Selecting one of the films with (11-20) faces by its surface energy

Goal: among 13 films with (11-20) faces, find one with a surface energy of 2.27 J/m² within 0.10 J/m². The surface energy is computed with PET-MAD-S 1.6 in UPET 0.3.1 for one candidate after another. From earlier calculations I already have the mean nearest-neighbour distance of every candidate. They are listed here.

\begin{tabular}{lrrr}
\hline
candidate & crystal structure & film & mean nearest-neighbour distance (Å) \\
\hline
GePb3C2(11-20) & P3m1 & 4.0 Å & 2.258 \\
HfMoN2(11-20) & P-6m2 & 5.4 Å & 2.114 \\
Hf2Ti2CN3(11-20) & R-3m & 6.3 Å & 2.067 \\
Ca2NCl(11-20) & R-3m & 9.0 Å & 2.438 \\
InAuTe2(11-20) & P3m1 & 4.5 Å & 2.679 \\
NbN(11-20) & WC type & 10.3 Å & 2.170 \\
AlInSbN(11-20) & R3m & 5.9 Å & 2.096 \\
TiTaAlC(11-20) & R3m & 7.7 Å & 2.256 \\
ZrTiN2(11-20) & P-6m2 & 7.6 Å & 2.089 \\
GaInSb2(11-20) & R3m & 6.8 Å & 2.689 \\
TiSiC2(11-20) & P3m1 & 4.9 Å & 1.866 \\
In2Bi(11-20) & P-6m2 & 5.4 Å & 3.213 \\
GaInAsN(11-20) & R3m & 3.8 Å & 2.039 \\
\hline
\end{tabular}

Earlier results for films with (11-20) faces show that those with a larger mean nearest-neighbour distance mostly have a lower surface energy. This relation guides the choice among the candidates.

I began with GaInAsN(11-20). Its surface energy comes out as 0.56 J/m². The value lies below the target, which points to a smaller mean nearest-neighbour distance. The next candidate is TiSiC2(11-20), with 1.866 Å, and it yields 2.23 J/m². This is the crystal I was looking for, so the search ends here.